The question: at which biaxial strain in the (0001) plane does the density of Sn3Se2S4 (P3m1) reach 4.952 g/cm³, within 0.010 g/cm³? Calculations with MACE-MPA-0+D3(BJ) in MACE 0.3.16 answer it. Only the settings 0, +1.2, +2.4 and +3.6 % are open to us.

The search starts at +2.4 %, which gives 4.872 g/cm³.

At this point the value is too low. A known fact helps here: stretching a crystal usually lowers its density. It points the search toward +1.2 %. The value for +1.2 % is 4.949 g/cm³. At +1.2 % the result is 4.949 g/cm³, close enough to 4.952 g/cm³. We stop here, after two runs.